Question: at which pressure does the density of GaInTe2 (I222) reach 6.51 g/cm³, within 0.04 g/cm³? The answer is obtained from MACE-MPA-0 calculations in MACE. Calculations are available only at 0, 1, 2, 3 and 4 GPa.

Run 1: 0 GPa, result 5.83 g/cm³.

It is known that pressure raises the density. As the value so far is too low, the search continued with 2 GPa. The result was 6.29 g/cm³.

A straight line through the last two runs reaches the target at about 3.0 GPa. The nearest available setting is 3 GPa, which gives 6.49 g/cm³.

This satisfies the tolerance for the target value 6.51 g/cm³, and the search ends after three runs.

The table below gives every run in chronological order.

| pressure (GPa) | density (g/cm³) |
|---|---|
| 0 | 5.83 |
| 2 | 6.29 |
| 3 | 6.49 |